# Locating a target transverse speed of sound among crystals of space group I4/mmm

One candidate at a time, the transverse speed of sound of 13 crystals of space group I4/mmm is calculated with PET-OMat-S in UPET 0.3.1 until one lies within 0.1 km/s of 1.5 km/s.

From earlier calculations, the mean nearest-neighbour distances of the candidates are as follows.

| candidate | mean nearest-neighbour distance (Å) |
|---|---|
| Ni8W | 2.508 |
| Sc2AlN3 | 2.100 |
| AlInCoNi | 2.604 |
| Fe4Co3Ni | 2.454 |
| CoCu8 | 2.536 |
| Na5Sr2Bi3 | 3.397 |
| HgPb2Te2Se | 2.845 |
| Mn2Ni | 2.485 |
| Y2GaN3 | 2.196 |
| CrCo2 | 2.463 |
| Cd2Pt10AsP | 2.574 |
| Hf2Nb2CrN5 | 2.151 |
| Cu2PbS2 | 2.552 |

Earlier results for crystals of space group I4/mmm show that those with a larger mean nearest-neighbour distance mostly have a lower transverse speed of sound, and this guides the choice.

Starting with Mn2Ni, the calculation gives 2.6 km/s. Since the result is above the target, the next candidate has a larger mean nearest-neighbour distance. The choice is HgPb2Te2Se (2.845 Å), which gives 1.5 km/s. With this result, the crystal sought has been found.